## Finding the biaxial strain in the (110) plane at which BaSrHf2O6 (P4/mmm) reaches a target volume per atom

To find the biaxial strain in the (110) plane that gives BaSrHf2O6 (P4/mmm) a volume per atom of 14.925 Å³ (within 0.020 Å³), I ran a series of PBE calculations in Quantum ESPRESSO. Runs can be set up at -0.8, 0, +0.8 and +1.6 %, but not at any setting other than these.

The first run, at 0 %, gives 14.600 Å³. Here it helps to recall that stretching a crystal usually gives it more volume. The value is currently too low, so the next run uses +0.8 % and gives 14.757 Å³. A linear estimate based on the last two runs suggests +1.66 %. The closest setting is +1.6 %, and the calculation there gives 14.914 Å³. That falls within the tolerance around the target, which ends the search.